The question was which of 16 crystals that contain magnesium had a minimum direct gap of 2.70 eV, within 0.20 eV. The minimum direct gap was calculated for one candidate at a time with revPBE in SIESTA 5.4.2.

The mean nearest-neighbour distance of each candidate, known from earlier calculations, was as follows.

```
candidate,mean nearest-neighbour distance (Å)
Mg2ZnCdSe4 (Pm),2.577
Mg4ZnO5 (I4/m),2.146
MgSiN2 (I-42d),1.863
NaMgAs (P4/nmm),2.842
MgCd3Te4 (P3m1),2.893
MgZnF4 (Cmmm),2.068
Mg2SeS (Pmn2_1),2.538
MgTiAl2O6 (R-3),1.901
Mg6TeS5 (P3m1),2.525
MgWO4 (P2/c),1.902
Mg2Cd2TeSe3 (Cm),2.693
Mg2Hg2TeSe3 (Cm),2.704
Mg3CdO4 (Pm-3m),2.243
MgF2 (P4_2/mnm),2.059
MgRh2O4 (spinel),2.064
MgTiO3 (R-3),1.922
```

Earlier results for crystals that contain magnesium showed that those with a larger mean nearest-neighbour distance mostly had a smaller minimum direct gap, and this guided the choice of candidates.

1. The search began with Mg4ZnO5, which gave 3.45 eV.
2. A candidate with a larger mean nearest-neighbour distance was needed because the result was too high. Mg3CdO4, with 2.243 Å, gave 2.70 eV.

The search ended here, since this was the crystal that had been sought.